The task is to pick, from 9 films that contain phosphorus, one with a minimum direct gap of 1.643 eV, allowing 0.040 eV either way. The minimum direct gap of each candidate is calculated with PBE in CP2K 2026.2, one at a time. Earlier calculations already give the mean nearest-neighbour distance of each candidate, as listed in the following table.

| candidate | crystal structure | film | mean nearest-neighbour distance (Å) |
|---|---|---|---|
| Al3AsP2(100) | – | 8 Å, As at the surface | 2.364 |
| Al2AsP(11-20) | R3m | 7.9 Å | 2.381 |
| Li4PCl(11-20) | R-3m | 8.4 Å | 2.392 |
| YPbPS(110) | P4/mmm | 5.8 Å | 2.753 |
| Pb2PF(11-20) | R-3m | 4.2 Å | 2.480 |
| YPbPSe(110) | P4/mmm | 5.9 Å | 2.805 |
| BP(10-10) | – | 8 Å, B at the surface | 1.904 |
| In3SbAsP(010) | Imm2 | 8.9 Å | 2.660 |
| In2PN(11-20) | P3m1 | 3.9 Å | 2.192 |

To choose among the candidates, we relied on a trend seen in earlier results for films that contain phosphorus: a larger mean nearest-neighbour distance mostly goes with a smaller minimum direct gap. The first candidate is Al2AsP(11-20), and its minimum direct gap comes out as 1.587 eV. That is too low. The next candidate should have a smaller mean nearest-neighbour distance, so we choose In2PN(11-20), with 2.192 Å, and obtain 1.638 eV. This is the crystal we were looking for, so the search ends here after two runs.